Searching crystals that contain barium for a given Fermi velocity

The Fermi velocity is to be 5.59 ×10⁵ m/s, within 0.10 ×10⁵ m/s, for one of 11 crystals that contain barium. Candidates are calculated singly with LDA, using GPAW. The crystal structures had previously been relaxed with r2SCAN. The mean atomic mass, already known for each candidate, is listed below.

| candidate | structure | mean atomic mass (u) |
|---|---|---|
| BaMg2Pb | P4/mmm | 98.3 |
| BaZn2Ni | R3m | 81.7 |
| BaNiIr2 | R3m | 145.1 |
| BaNiCu2 | R3m | 80.8 |
| Ba3Co | Cmmm | 117.7 |
| BaPbNCl | Pmm2 | 98.5 |
| BaHfAs2 | R-3m | 116.4 |
| Ba3Cu | Cmmm | 118.9 |
| BaSi2 | P6/mmm | 64.5 |
| BaAlSi | P-6m2 | 64.1 |
| Ba3Ni | Cmmm | 117.7 |

Among crystals that contain barium, a higher mean atomic mass has mostly gone with a lower Fermi velocity in earlier results, and we use this to choose.

The first candidate is Ba3Co. Its Fermi velocity comes out at 2.31 ×10⁵ m/s. Since the value falls short of the target, we choose a lower mean atomic mass: BaSi2 (64.5 u), which gives 5.61 ×10⁵ m/s. We have found the crystal matching 5.59 ×10⁵ m/s, after two runs.